**Matching a target transverse speed of sound within crystals that contain germanium**

The aim is to find which of 11 crystals that contain germanium has a transverse speed of sound of 1.51 km/s within 0.08 km/s. Calculations with SevenNet-l3i5 in SevenNet 0.13.0 treat the candidates one after the other. For each candidate, the volume per atom is known from earlier calculations, as the following table shows.

| candidate | structure | volume per atom (Å³) |
|---|---|---|
| Pd4Pt2Si2Ge | Amm2 | 15.0 |
| Sr2GePbO6 | Fm-3m | 13.5 |
| Ta3Si5Ge | C2 | 15.0 |
| TaNb3Ge4Sb2As2 | I4mm | 18.4 |
| Rh3Ge2Se2 | R-3m | 17.0 |
| Fe2Si3Ge | I4mm | 13.0 |
| TiZn2GeO6 | R3 | 10.3 |
| Ge3Pb | P-4m2 | 28.3 |
| ZrGeO4 | Pc | 11.0 |
| Si7Ge5 | P3m1 | 21.7 |
| ScCdGe | P6_3mc | 20.5 |

The choice of candidates follows a trend seen in earlier results for crystals that contain germanium. In these, a larger volume per atom usually comes with a lower transverse speed of sound.

The first candidate is Sr2GePbO6, whose transverse speed of sound comes out at 3.15 km/s. To bring the value down, we move to ScCdGe, which has a larger volume per atom (20.5 Å³). Its result is 1.75 km/s. From a straight line through the two most recent results, the target corresponds to a volume per atom of about 21.7 Å³. The closest remaining crystal is Si7Ge5 (21.7 Å³), with a result of 3.39 km/s. Contrary to the rule of thumb, Si7Ge5 takes the value further from the target. The volume per atom evidently does not decide the outcome alone, and the search goes on. A larger volume per atom should lower the result, so we calculate Ge3Pb, with 28.3 Å³, and find 1.48 km/s. The crystal thus meets the target of 1.51 km/s, and no further candidate is needed.